Which of 10 crystals that contain phosphorus has a maximum zone-centre phonon frequency without LO shift of 1237 cm⁻¹, within 30 cm⁻¹? We calculate the maximum zone-centre phonon frequency without LO shift with rev-vdW-DF2 in VASP, one candidate at a time.

We already know the volume per atom of each candidate from earlier calculations:

| candidate | volume per atom (Å³) |
|---|---|
| B2PN (C2/m) | 12.196 |
| AsP5 (Cm) | 20.038 |
| LiPO2 (P4mm) | 11.076 |
| BP (Fmm2) | 16.383 |
| GeSnPI (Pmn2_1) | 27.721 |
| GaP (P6_3/mmc) | 24.715 |
| BSbP2 (P-3m1) | 17.624 |
| AlB3PN3 (Imm2) | 11.373 |
| AlPS4 (I222) | 24.095 |
| GaBP2 (P-6m2) | 20.438 |

Earlier results give us a rule of thumb for crystals that contain phosphorus. When the volume per atom is larger, the maximum zone-centre phonon frequency without LO shift is mostly lower. This guides which candidate we try. First candidate: AlPS4. Its maximum zone-centre phonon frequency without LO shift is 564 cm⁻¹. We are below the target. So we look for a smaller volume per atom. B2PN, at 12.196 Å³, gives 1232 cm⁻¹. So the search ends here, after two runs. This is the crystal we wanted.